## Finding the biaxial strain in the (111) plane that gives SiO2 (Fd-3m) a chosen mean nearest-neighbour distance

Using DFTB+ with non-SCC DFTB, we search for the biaxial strain in the (111) plane at which SiO2 (Fd-3m) reaches a mean nearest-neighbour distance of 1.5771 Å, within 0.0006 Å. Calculations are available only at the following settings: -1, -0.5, 0, +0.5 and +1 %.

A first run at -1 % yields 1.5742 Å. The value so far is too low. Since stretching a crystal usually moves its atoms apart, the next setting should lie on the side this indicates, so we try 0 %. It gives 1.5807 Å.

A linear estimate from the last two runs puts the target at about -0.55 %. The nearest setting we can use is -0.5 %, and it gives 1.5774 Å. The result lies within the tolerance, so no further runs are needed.